## Tuning the transverse strain of WO3 (ReO3 type) by strain along [001] under uniaxial stress

At which strain along [001] under uniaxial stress does the transverse strain of WO3 (ReO3 type) reach -0.06 %, within 0.01 %? We answer this with rev-vdW-DF2 calculations in CP2K 2026.2. The choice of settings is limited to -2, -1, +1 and +2 %.

Starting at -2 % gives 0.13 %. The value so far is too high. Since a crystal that is stretched in one direction usually shrinks across it, the next run uses -1 %. It gives 0.07 %. From the last two runs, a linear estimate gives roughly +1.2 %. The nearest setting is +1 %, with a result of -0.06 %. This meets the target of -0.06 % within the tolerance, and the search stops.

The table gives each of these runs in the order in which they were carried out.

| strain (%) | transverse strain (%) |
|---|---|
| -2 | 0.13 |
| -1 | 0.07 |
| 1 | -0.06 |